At which pressure does the lattice parameter a of EuTiO3 (cubic perovskite) reach 3.824 Å, to within 0.004 Å? Calculations with PBEsol in VASP 6.6.1 can answer that. Not every setting is open to calculation. Runs can be carried out at 0, 3, 6, 9 and 12 GPa only.

A first calculation is made at 0 GPa. It returns 3.879 Å. It is well established that pressure usually shortens the lattice parameters. Given that the current value is too high, 6 GPa is the natural next choice, and it yields 3.841 Å. Going by a straight line through the last two runs, the target should be near 8.7 GPa. The nearest setting, 9 GPa, produces 3.824 Å. Close enough: the search is complete.